To determine at which biaxial strain in the (100) plane the density of Mo4As3P (C2) comes to 8.222 g/cm³ (within 0.010 g/cm³), we performed a series of PET-OMat-S calculations with UPET 0.3.1. Runs can be carried out only at -1, -0.5, 0, +0.5 and +1 %, with no intermediate settings.

Starting at 0 %, we obtain 8.338 g/cm³.

So far the value is too high. It is known that stretching a crystal usually lowers its density, and the search therefore continues with +1 %, for which we obtain 8.224 g/cm³.

This value is within the tolerance, so the search ends after two runs.